# Search over pressure for a chosen volume per atom in ScBP2 (P-3m1)

For ScBP2 (P-3m1), the pressure giving a volume per atom of 14.54 Å³ within 0.05 Å³ is sought by calculation (r2SCAN, VASP). The calculations can be done at 0, 2.5, 5 and 7.5 GPa and at no other settings.

Initial setting 0 GPa. Result: 15.14 Å³. With the value too high, 2.5 GPa is taken next, since pressure lowers the volume per atom. Obtained: 14.81 Å³. From a linear estimate through the last two points, the target lies at about 4.5 GPa. The nearest setting available is 5 GPa, which gives 14.51 Å³. The target was 14.54 Å³, and this result is within tolerance. Done.